We calculate the minimum direct gap of 9 crystals of four elements one by one with G0W0@r2SCAN in VASP 6.6.1 until one reaches 2.354 eV within 0.100 eV. For the structures, we rely on a prior relaxation with r2SCAN. The table below lists the known mean atomic mass of every candidate.

```
candidate,structure,mean atomic mass (u)
AgHgSI,Pmma,116.9
Ca2TaAlO6,Fm-3m,38.4
GaSnBO4,Pnma,37.6
TiSi2GeO8,Pm,25.4
AlGaIn2P4,R3m,56.3
K2Mg2SbP,P4mm,46.6
MgCdSeS,Pmm2,61.9
Ga5SbAsP3,R3m,63.8
Sc2AlIn2N5,R-3m,41.7
```

Earlier results for crystals of four elements show that those with a higher mean atomic mass mostly have a smaller minimum direct gap. This guides the choice of candidates. Our first calculation, for AlGaIn2P4, gives a minimum direct gap of 1.946 eV. We continue with K2Mg2SbP, whose mean atomic mass is lower at 46.6 u, because the last result is too low. This yields 2.288 eV. The result matches the target within the tolerance, which identifies this crystal as the one sought.